### Selecting among crystals of space group P4/mmm by effective hole mass

This section records a search among 10 crystals of space group P4/mmm for one with an effective hole mass of 0.675 mₑ, with a tolerance of 0.040 mₑ. Candidates are calculated one after another with PBEsol using VASP.

Previous calculations give the band gap for each of the candidates. These values are set out in the table that follows.

\begin{tabular}{lr}
\hline
candidate & band gap (eV) \\
\hline
Ba3Hf2PbO9 & 1.0 \\
LuBi2ClO4 & 1.1 \\
SrTiAl2O6 & 0.4 \\
YScAl2N4 & 0.4 \\
Ba3Hf2SnO9 & 2.7 \\
NaInICl & 0.8 \\
RbLiI2 & 3.2 \\
CsRbPb2Cl6 & 1.8 \\
NaAgBr2 & 0.8 \\
SrCaZrSnO6 & 2.1 \\
\hline
\end{tabular}

Previous work on crystals of space group P4/mmm shows that a larger band gap usually goes with a larger effective hole mass. Within crystals of space group P4/mmm, this serves as a guide when choosing which candidate to calculate. The first calculation, for LuBi2ClO4, yields 0.857 mₑ. The value is too high. A crystal with a smaller band gap is taken next, NaAgBr2 (0.8 eV), and gives 0.568 mₑ. The result is below the target, which points to a crystal with a larger band gap. Ba3Hf2PbO9, whose band gap is 1.0 eV, gives 0.658 mₑ. The search therefore ends here, after three runs, with this crystal as the answer.